Which of 14 films that contain tellurium has an electron affinity of 3.999 eV, within 0.050 eV? The electron affinity is calculated with PBE in GPAW, one candidate at a time. Values of the band gap for all candidates, known from earlier calculations, are given here.

```
candidate         crystal structure    film  band gap (eV)
LiGaTe2(11-20)                  R3m  11.0 Å           0.68
ZnBeTeS(11-20)                  R3m   7.8 Å           1.97
GaTlTeSe(100)                P4/mbm  12.7 Å           0.66
InTe(101)                    I4/mcm  11.1 Å           0.48
ZnTe(11-20)                wurtzite   4.4 Å           2.69
BeCdHgTe3(11-20)               P3m1   6.7 Å           1.37
LiInTe2(110)                  I-42d   6.9 Å           1.66
K2SiPbTe4(010)                 C2/m   8.4 Å           1.25
HfSiTe4(110)                 Cmc2_1  11.4 Å           0.52
InMo3Te3(0001)               P6_3/m   9.2 Å           0.17
Pb4TeS3(100)                   C2/m  14.2 Å           1.33
Cd3TeSe2(11-20)                P3m1   6.7 Å           1.41
PbTe(001)                 rock salt  13.1 Å           1.11
GaAuTe2(11-20)                  R3m   6.8 Å           0.26
```

Earlier data on films that contain tellurium show a tendency that helps here. Those with a larger band gap mostly have a smaller electron affinity, and the next candidate is chosen accordingly. First calculated is GaTlTeSe(100), and the result is 4.782 eV. Because this is too high, we try LiInTe2(110), which has a larger band gap (1.66 eV), and obtain 3.817 eV. Joining the last two results by a straight line, the target falls at a band gap of roughly 1.47 eV. Among those left, Cd3TeSe2(11-20) with 1.41 eV is nearest, and its result is 4.112 eV. After three runs, the search ends without a match. The results so far and the rule that guided the search place the wanted crystal at a band gap between 1.41 eV and 1.66 eV, yet none of the untried candidates falls in that range. The closest result was that of Cd3TeSe2(11-20), at 4.112 eV.